We search 8 crystals of space group P2_1/c for a band gap of 2.95 eV, within 0.06 eV. Candidates are calculated one by one with rVV10 in the unnamed code.

We already know the mean nearest-neighbour distances from earlier calculations. They are:

```
candidate   mean nearest-neighbour distance (Å)
H2C4SN                                     1.27
H8C9S                                      1.20
H4C5                                       1.13
H8SeC9                                     1.21
GeSnS3                                     2.34
H3C4S                                      1.21
H2C3S2                                     1.32
H2C5S2BrN2                                 1.36
```

For crystals of space group P2_1/c, earlier results show that a larger mean nearest-neighbour distance mostly goes with a smaller band gap. This guides the choice.

We start with H8C9S, which gives 2.56 eV. The result falls short of the target, so a smaller mean nearest-neighbour distance is needed. H4C5 has 1.13 Å and gives 2.93 eV. The target was 2.95 eV, and this crystal meets it. We stop after two runs.